# Finding the share of Ba replaced by Sr that gives Ba3Zr2SnO9 (Cmmm) a chosen volume per atom

The task is to find the share of Ba replaced by Sr at which the volume per atom of Ba3Zr2SnO9 (Cmmm) reaches 14.41 Å³, within 0.03 Å³. We answer this with r2SCAN calculations in the unnamed plane-wave code. Calculations are available only at the following settings: 0, 33.3, 66.7 and 100 %.

We start at 100 % and obtain 13.97 Å³. The first run used the setting at one end of the available range, and its result was too low. That leaves only the settings on one side, so the workflow moves on to 66.7 %, which gives 14.18 Å³. A linear estimate based on the last two runs points to about 30 %. At 33.3 %, the closest setting available, we obtain 14.39 Å³. With that, the target is reached within the tolerance and the workflow stops.